Which of these 10 crystals of three elements has a bulk modulus of 310.9 GPa, within 8.0 GPa? I answered this with PBEsol+U calculations in the unnamed code, one candidate after another. Below is the volume per atom of each candidate, taken from earlier calculations.

```
candidate     structure  volume per atom (Å³)
CuScO2             R-3m                12.609
MgZnSe2            P3m1                24.308
TiSiO4             Cmmm                 9.136
SnSiO4            F-43m                22.367
ScAgO2             R-3m                13.525
TiSiO4            F-43m                20.695
LiCuS      half-Heusler                13.996
V4N3O             Pm-3m                 8.624
SrCeO3             P3m1                15.065
Zn2TeSe            P3m1                25.271
```

Among crystals of three elements, a larger volume per atom has mostly gone with a lower bulk modulus in earlier results, so I let that guide which candidate to try.

1. I start with ScAgO2, which gives 137.5 GPa.
2. The result is too low. Next is V4N3O, whose volume per atom is smaller at 8.624 Å³, and it gives 315.0 GPa.

This crystal meets the target within the tolerance, and I stopped after two runs.